We ask which of 12 crystals that contain lead has a Debye temperature of 336.92 K, within 10.00 K, and calculate the Debye temperature one candidate at a time with PBEsol in VASP 6.6.1.

Each candidate already has a calculated mean nearest-neighbour distance, shown in the table.

| candidate | structure | mean nearest-neighbour distance (Å) |
|---|---|---|
| ZnNi2Pb | Heusler | 2.640 |
| SnPbF4 | P4/mmm | 2.520 |
| Pb3Te2S | P-3m1 | 3.095 |
| NbAlPb2O6 | Fm-3m | 2.098 |
| MgPb3Se4 | Pm-3m | 2.994 |
| WPbO4 | I4_1/a | 1.932 |
| Sn3PbO8 | Immm | 2.078 |
| SiGe2PbO8 | Cmmm | 1.874 |
| ZnPb2Te3 | P-3m1 | 3.043 |
| CaPbS2 | P4/mmm | 2.891 |
| PbTiO3 | P4mm | 1.999 |
| Pb4TeSe3 | Pm-3m | 3.100 |

Earlier work on crystals that contain lead shows the Debye temperature mostly falling as the mean nearest-neighbour distance rises, so candidates with a larger mean nearest-neighbour distance are expected to have a lower Debye temperature. ZnPb2Te3 comes first and gives 148.81 K. Too low. The next candidate, SnPbF4, has a smaller mean nearest-neighbour distance (2.520 Å) and yields 243.62 K. A linear estimate from the last two results suggests a mean nearest-neighbour distance of about 2.005 Å. Among those left, PbTiO3 is closest with 1.999 Å. Its result is 343.88 K. That matches the target of 336.92 K, and the search stops after three runs.